The search looks for the strain along [11-20] under uniaxial stress that brings the uniaxial stress of TaPb2BiO6 (R-3) to -0.857 GPa within 0.200 GPa, using MACE-MPA-0 calculations in MACE 0.3.16. Only the settings -2, -1, +1 and +2 % are available for runs.

At -2 %, the first calculation gives -1.390 GPa.

With the value too low, the search moves toward -1 % because more stretching needs more tensile stress. That run gives -0.753 GPa.

This is within the tolerance, so the search ends.